# Screening films with (100) faces for a target work function

The search covers 13 films with (100) faces, looking for one with a work function of 4.165 eV, within 0.050 eV. Each candidate is calculated separately with PBEsol in the unnamed plane-wave code. The following table lists the mean nearest-neighbour distance of the candidates, known from earlier calculations.

```
candidate          crystal structure                     film  mean nearest-neighbour distance (Å)
Zr2Sb(100)                    I4/mmm                    6.1 Å                               2.8798
TaGe4Sn3(100)                      –  11 Å, Ta at the surface                               2.6019
Mn2Fe3Co4Ni6(100)                  –  11 Å, Mn at the surface                               2.4294
Al4Co3Ni2Ru3(100)               P2/m                   18.2 Å                               2.4456
WGe2(100)                     I4/mmm                    5.0 Å                               2.5479
TiWO4(100)                     I-4m2                    7.8 Å                               1.8839
NiPtSiGe(100)                 Pmn2_1                   10.7 Å                               2.3382
CoPtSi2(100)                  Pmn2_1                   10.3 Å                               2.2752
BaMgAgGe2(100)                 I-4m2                    6.8 Å                               2.7384
SrCu2Sb2(100)                 P4/nmm                   11.3 Å                               2.7113
VReSi2Ge2(100)                     –   8 Å, Ge at the surface                               2.5572
BaAl4(100)                    I4/mmm                   13.6 Å                               2.8247
Al3NiRu(100)                    I4mm                   10.7 Å                               2.4704
```

The search is guided by earlier results for films with (100) faces, in which a larger mean nearest-neighbour distance usually came with a smaller work function.

We begin with BaMgAgGe2(100). Its work function comes out as 3.590 eV. The result is too low. Aiming higher, we pick a candidate with a smaller mean nearest-neighbour distance, namely Mn2Fe3Co4Ni6(100) with 2.4294 Å, and obtain 4.355 eV. A straight line through the last two results puts the target at a mean nearest-neighbour distance of about 2.5061 Å. Of the crystals left, Al3NiRu(100) comes nearest, at 2.4704 Å, and gives 4.159 eV. This crystal meets the target, and the search stops here.